We sought the share of Ti replaced by Zr at which the maximum zone-centre vibration frequency of TiB2 (P6/mmm) reaches 804 cm⁻¹, within 8 cm⁻¹, using PET-OMAD-S calculations in UPET. Within this study, runs can be made at 0, 33.3, 66.7 and 100 % and at no other setting.

The first run, at 0 %, gives 899 cm⁻¹. 66.7 % was tried next, because the first run, made at the end of the range of settings, gave a value that was too high and left candidates on one side only. It gave 809 cm⁻¹. The result agrees with the target of 804 cm⁻¹ within the tolerance, so the search stopped here.